The band gap of crystals that contain oxygen: locating a crystal with a wanted value

The question is which of 11 crystals that contain oxygen has a band gap of 2.62 eV, within 0.20 eV. It is answered by calculating the band gap of the candidates one by one, with r2SCAN in VASP 6.6.1.

Earlier calculations have provided the volume per atom of all candidates. They are collected in the following table.

```
candidate  structure  volume per atom (Å³)
BaO        rock salt                 21.74
HfO2        P4_2/nmc                 10.91
Al2O3            R-3                  8.90
ZnH4C4O4          C2                 10.79
MgO         P6_3/mmc                 10.92
ZnO         P4_2/mnm                 12.40
CaO        CsCl type                 12.33
H5ClO2        P2_1/c                  9.69
GdO             P4mm                 13.43
RbMgSbO3          Cm                 22.18
CsTe2O6        Fd-3m                 15.75
```

Earlier results for crystals that contain oxygen show that those with a larger volume per atom mostly have a smaller band gap. This is used to guide the choice of the next candidate. First, H5ClO2 is calculated, and a value of 5.91 eV is found. The result lies above the target. For this reason GdO is taken next, as its volume per atom is larger (13.43 Å³). A value of 0.00 eV is obtained. A linear estimate from the last two results gives a volume per atom of about 11.77 Å³ for the target. Among those left, CaO is nearest with 12.33 Å³. It gives 3.28 eV. From the last two results, a straight line suggests a volume per atom of about 12.55 Å³. The candidate closest to this is ZnO, with 12.40 Å³, and a value of 1.20 eV is found. Here a search is seen to end without a result. The guiding rule and the values obtained so far suggest that the wanted volume per atom lies between 12.33 Å³ and 12.40 Å³. However, no remaining candidate has a volume per atom in this window, so no further run is made. The closest value, 3.28 eV, belongs to CaO.